### Screening crystals of the Cu3Au type by density

To find which of 17 crystals of the Cu3Au type reaches a density of 10.7 g/cm³ (within 0.4 g/cm³), I calculated candidates one after the other using SevenNet-0 in SevenNet. Each candidate's mean atomic mass was known in advance:

| candidate | mean atomic mass (u) |
|---|---|
| LaIn3 | 120.8 |
| TiZn3 | 61.0 |
| CaPb3 | 165.4 |
| TaCd3 | 129.5 |
| TaAl3 | 65.5 |
| Zr3Ga | 85.8 |
| GaPt3 | 163.7 |
| MnIr3 | 157.9 |
| InAg3 | 109.6 |
| GaNi3 | 61.5 |
| Pt3Sn | 176.0 |
| NiAu3 | 162.4 |
| MnZn3 | 62.8 |
| VRh3 | 89.9 |
| Co3W | 90.2 |
| AlCu3 | 54.4 |
| FeNi3 | 58.0 |

To choose, I relied on what earlier results show for crystals of the Cu3Au type: where the mean atomic mass is higher, the density is mostly higher too.

Starting with InAg3, I got a density of 9.6 g/cm³. That is too low, so the next candidate needed a higher mean atomic mass: LaIn3, with 120.8 u. It gave 7.3 g/cm³. For LaIn3 the result went the opposite way from what the mean atomic mass suggested, so the mean atomic mass is not the only factor. With the result too low, NiAu3 came next because of its higher mean atomic mass (162.4 u). It gave 16.5 g/cm³. The last two results, joined by a straight line, point to a mean atomic mass of about 136.2 u. Among those left, TaCd3 is closest with 129.5 u. Its result was 10.7 g/cm³. Since this is within the tolerance, this crystal is the answer, found after four runs.